At which share of Ge replaced by W does the transverse speed of sound of GeO2 (rutile) reach 3.413 km/s, within 0.070 km/s? Calculations with PBEsol in VASP 6.6.1 answer this. Runs are available only at 0, 25, 50 and 75 %.

At 75 %, the first result is 3.225 km/s. Run one, at the end of the available range, fell short of the target. This left settings on a single side only. The next choice was 25 %, with a result of 4.158 km/s.

With the target between the values at 25 % and 75 %, the run at 50 % comes next and gives 3.409 km/s. The target of 3.413 km/s is met within the tolerance, and the search is complete. By interpolation, the value of exactly 3.413 km/s corresponds to about 49.9 %.

The table below lists all runs described above, in the order in which they were made.

```
share replaced (%),transverse speed of sound (km/s)
75,3.225
25,4.158
50,3.409
```